Our target is a substitution energy of 1.3 eV, with a tolerance of 0.3 eV, somewhere among 14 point defects in crystals that contain aluminium. We calculate the candidates one by one with PBEsol in VASP. Earlier calculations give the distance to the site's neighbours of each candidate, listed in the table below.

```
candidate	crystal structure	defect	mean distance to neighbours (Å)
Al3BAs4	Amm2	Zn-doped, cell of 32 atoms	2.494
Al4GaSb2As3	R3m	Si-doped, cell of 30 atoms	2.413
Nb3Al	Pm-3n	Sn-doped, cell of 32 atoms	2.939
ScAlO3	R32	Ge-doped, cell of 40 atoms	2.073
Zr2AlC	P6_3/mmc	S-doped, cell of 32 atoms	2.422
TiTa3Al2C2	P3m1	B-doped, cell of 32 atoms	2.188
Al3AsPN	Imm2	Sn-doped, cell of 30 atoms	2.505
Al3GaO6	R3	W-doped, cell of 40 atoms	2.073
Al2GaInO6	Cm	Co-doped, cell of 30 atoms	2.071
Al3Sb2P	I-4m2	Ge-doped, cell of 30 atoms	2.516
Al3BAs2P2	P3m1	Si-doped, cell of 32 atoms	2.268
AlGa2In2P5	R3m	Hf-doped, cell of 30 atoms	2.473
GaAl3N4	P3m1	Ge-doped, cell of 32 atoms	1.948
AlIn4Sb4As	R3m	Hg-doped, cell of 30 atoms	2.760
```

To choose the next candidate, the workflow relies on earlier results for point defects in crystals that contain aluminium: in these, a larger distance to the site's neighbours mostly comes with a lower substitution energy.

The first candidate is Sn-doped Al3AsPN, and its substitution energy comes out as 1.7 eV.

That is too high, so the next candidate has a larger distance to the site's neighbours: Ge-doped Al3Sb2P, with 2.516 Å. It gives 1.4 eV.

That settles it after two runs: this crystal is the one we were looking for.